Which of 11 single layers has an electron affinity of 3.94 eV, within 0.06 eV? The electron affinity is calculated for one candidate at a time with rSCAN in GPAW. The crystal structures had been relaxed beforehand with a different method, rev-vdW-DF2.

Previous calculations supply the band gap for all candidates. They are listed below.

| candidate | band gap (eV) |
|---|---|
| WTe2 | 1.23 |
| GeS | 1.98 |
| BN | 5.23 |
| BP | 1.06 |
| WSe2 | 1.73 |
| WMoTe4 | 1.19 |
| Ge6Sn2Se5S3 | 1.26 |
| MoTe2 | 1.17 |
| GeC | 2.31 |
| PbI2 | 2.94 |
| Ge2PBr | 1.43 |

Among single layers, a larger band gap has in earlier results mostly gone together with a smaller electron affinity. The search draws on this tendency.

A first calculation for WMoTe4 gives an electron affinity of 3.77 eV. The result falls short of the target. We therefore turn to BP, whose band gap of 1.06 eV is smaller. Its value is 4.27 eV. The result exceeds the target. We therefore turn to MoTe2, whose band gap of 1.17 eV is larger. Its value is 3.90 eV. The result falls within the tolerance around the target. This crystal is therefore the one looked for, found after three runs.